## Search for the strain along [1-100] under uniaxial stress that gives Al3AsP2 (P3m1) the wanted transverse strain

Using tblite 0.8.0 with GFN1-xTB, a series of runs for Al3AsP2 (P3m1) was made to locate the strain along [1-100] under uniaxial stress that gives a transverse strain of 0.334 % to within 0.040 %. Runs are restricted to -1.5, -0.75, +0.75 and +1.5 %.

Starting at −1.5 %, the calculation yields 0.412 %. The value obtained so far is too high. Since a crystal that is stretched in one direction usually shrinks across it, the next run uses −0.75 %, which gives 0.202 %. The settings −1.5 % and −0.75 % are neighbours among those available, and the target of 0.334 % lies between their results. Neither result is within the tolerance, however. The closer of the two is −1.5 %, with 0.412 %, and a straight line between the two results reaches 0.334 % at about −1.22 %.